To identify which of 11 films that contain platinum had a density of states near the Fermi level of 0.930 states/eV per atom within 0.030 states/eV per atom, the candidates were calculated individually with PBE in CP2K.

The following table records the mean nearest-neighbour distance of the candidates, taken from calculations made earlier.

```json
[
  {"candidate": "Pt2Si(100)", "crystal structure": "I4/mmm", "film": "9.8 Å", "mean nearest-neighbour distance (Å)": 2.467},
  {"candidate": "PtGe2(100)", "crystal structure": "Pnnm", "film": "11.7 Å", "mean nearest-neighbour distance (Å)": 2.493},
  {"candidate": "PtTe2(10-10)", "crystal structure": "CdI2 type", "film": "7.0 Å", "mean nearest-neighbour distance (Å)": 2.702},
  {"candidate": "PtPb(10-10)", "crystal structure": "NiAs type", "film": "7.6 Å", "mean nearest-neighbour distance (Å)": 2.808},
  {"candidate": "PtSi(001)", "crystal structure": "Pnma", "film": "12.0 Å", "mean nearest-neighbour distance (Å)": 2.423},
  {"candidate": "Pt2Mo(001)", "crystal structure": "Immm", "film": "8.4 Å", "mean nearest-neighbour distance (Å)": 2.728},
  {"candidate": "Pt2SiGe(010)", "crystal structure": "P2_1/m", "film": "5.5 Å", "mean nearest-neighbour distance (Å)": 2.437},
  {"candidate": "Al7Pt6Si2(10-10)", "crystal structure": "–", "film": "11 Å, Si at the surface", "mean nearest-neighbour distance (Å)": 2.473},
  {"candidate": "AuPdPt3(100)", "crystal structure": "–", "film": "8 Å, Au at the surface", "mean nearest-neighbour distance (Å)": 2.710},
  {"candidate": "VPt2(001)", "crystal structure": "Immm", "film": "12.6 Å", "mean nearest-neighbour distance (Å)": 2.706},
  {"candidate": "CoNi2PtSi4(001)", "crystal structure": "P2_1/m", "film": "7.7 Å", "mean nearest-neighbour distance (Å)": 2.325}
]
```

In earlier results for films that contain platinum, crystals whose mean nearest-neighbour distance was larger mostly also had a higher density of states near the Fermi level. Candidates were chosen with this in mind.

1. Starting with Al7Pt6Si2(10-10), the calculation gave 0.343 states/eV per atom.
2. The value lay below the target, so the search moved to a larger mean nearest-neighbour distance. For Pt2Mo(001), with 2.728 Å, the calculation gave 0.939 states/eV per atom.

This crystal matched the target of 0.930 states/eV per atom, and the search ended after two runs.